### On finding a specified maximum zone-centre phonon frequency without LO shift among crystals that contain sulfur

Calculations with PBE+D3(BJ) in VASP are used to find, among 9 crystals that contain sulfur, one with a maximum zone-centre phonon frequency without LO shift of 357 cm⁻¹ within 3 cm⁻¹. Each calculation treats a single candidate. From earlier calculations, the mean nearest-neighbour distance of the candidates is as follows.

| candidate | structure | mean nearest-neighbour distance (Å) |
|---|---|---|
| W2TeS3 | Pmn2_1 | 2.458 |
| NbWS4 | P-6m2 | 2.435 |
| GeSeS | P-3m1 | 2.495 |
| ZrSn2S6 | P-3m1 | 2.573 |
| Pd3P2S8 | P-3m1 | 2.111 |
| ZrHfSn2S8 | P3m1 | 2.563 |
| Ga4Te2SeS | P3m1 | 2.494 |
| TiSnS4 | P-3m1 | 2.497 |
| MgHgS2 | P3m1 | 2.473 |

Among crystals that contain sulfur, a larger mean nearest-neighbour distance has mostly gone with a lower maximum zone-centre phonon frequency without LO shift in earlier results, and the choice is made accordingly.

The first calculation, for TiSnS4, yields a maximum zone-centre phonon frequency without LO shift of 373 cm⁻¹. Too high a result calls for a larger mean nearest-neighbour distance. The candidate ZrHfSn2S8, at 2.563 Å, gives 357 cm⁻¹. With this result the search among the crystals is complete, after two runs.